This section determines the pressure that brings the lattice parameter a of InCo4Bi (P-6m2) to 4.29 Å, to within 0.01 Å, using PBEsol as implemented in GPAW. Calculations are available only at the settings 0, 3, 6 and 12 GPa.

A first calculation at 0 GPa gives a value of 4.32 Å.
The value so far is too high. Since pressure usually shortens the lattice parameters, the next run used 6 GPa, which gave 4.26 Å.
From the last two runs, a linear estimate puts the target at roughly 3.0 GPa. At 3 GPa, the nearest setting available, the result is 4.29 Å.
This is close enough to the target of 4.29 Å, and the search stops.